The aim is to find, among 10 crystals of three elements, one with a minimum direct gap of 5.942 eV, give or take 0.200 eV. Candidates are calculated one by one with PBEsol0 in VASP 6.6.1. Here is the volume per atom for each candidate, taken from earlier calculations.

```
candidate,structure,volume per atom (Å³)
Al6AsN5,P31m,11.7
Ga3InAs4,P-43m,23.4
In6AsN5,P31m,16.7
CaSiAs2,I-42d,23.4
Mg2CdO3,I4/mmm,10.6
Ga3InSb4,P-43m,29.3
Ga3InP4,P-43m,21.0
Sc6AsN5,P31m,15.5
Mg2ZnO3,I4/mmm,9.2
MgSiAs2,I-42d,22.9
```

Among crystals of three elements, a larger volume per atom has mostly gone with a smaller minimum direct gap in earlier results. That is used here to pick candidates.

The search opens with MgSiAs2, and the result is 2.328 eV.

Since the value falls short, we turn to Mg2CdO3, with a smaller volume per atom of 10.6 Å³. The result is 4.947 eV.

Too low, so the next pick has a smaller volume per atom. That is Mg2ZnO3, at 9.2 Å³, and it comes out at 6.046 eV.

This crystal meets the target, so the search is done.